Finding the biaxial strain in the (001) plane that gives Ti2SnPb3O9 (Pm) the wanted density

This entry searches for the biaxial strain in the (001) plane at which the density of Ti2SnPb3O9 (Pm) is 8.52 g/cm³, allowing 0.02 g/cm³. PBEsol calculations in VASP 6.6.1 supply the values. Runs are possible only at the following settings: -2, -1, 0, +1 and +2 %.

I start at 0 %, which gives 8.41 g/cm³. So far the result is too low. It is known that stretching a crystal usually lowers its density. That points to −1 % as the next setting, and it gives 8.51 g/cm³. This meets the target of 8.52 g/cm³ within the tolerance, which ends the search.